Among 12 crystals that contain strontium we look for a crystal whose volume per atom is 23.52 Å³ to within 2.00 Å³. Each candidate is calculated separately with MACE-MPA-0, using MACE 0.3.16.

The following table gives the known mean atomic mass of every candidate.

\begin{tabular}{lrr}
\hline
candidate & structure & mean atomic mass (u) \\
\hline
BaSrTi2O6 & Amm2 & 41.7 \\
Sr4ZrHfTi2O12 & Pmm2 & 45.4 \\
SrZnAl2As & P3m1 & 56.4 \\
Sr4TiRuO8 & Cmmm & 44.8 \\
CsSrI3 & Cm & 120.2 \\
Sr2TiTaO6 & P4/mmm & 50.0 \\
Sr2MgWO6 & Fm-3m & 47.9 \\
BaSr3 & Fm-3m & 100.0 \\
Sr2Ag2PbAs & P-6m2 & 112.2 \\
Sr2BiSb2P & Imma & 109.8 \\
Sr2TaInO6 & C2/m & 56.7 \\
SrAg4CS & P-6m2 & 80.5 \\
\hline
\end{tabular}

Earlier results for crystals that contain strontium show that those with a higher mean atomic mass mostly have a larger volume per atom. This guides the choice of candidates.

1. The search begins with Sr4ZrHfTi2O12, and the result is 13.62 Å³.
2. The result is below the target. The next candidate should have a higher mean atomic mass, and Sr2TaInO6 (mean atomic mass 56.7 u) gives 13.91 Å³.
3. A candidate with a higher mean atomic mass should bring the value up. The next one is SrAg4CS, whose mean atomic mass is 80.5 u, and it gives 21.57 Å³.

The search ends here after three runs: this crystal meets the target.